The share of N replaced by C is sought at which the lattice parameter a of AlN (rock salt) comes to 4.0967 Å (tolerance 0.0010 Å). Method: PBE in VASP 6.6.1. The calculations can be run at 0, 3.7, 6.25 and 12.5 % and at no other setting.

At 6.25 %: 4.0837 Å. Too low, so a probe at 3.7 % follows and gives 4.0776 Å. A linear estimate puts the target at about 11.7 %, so 12.5 % is next and gives 4.0968 Å. This lies within the tolerance. Done after three runs.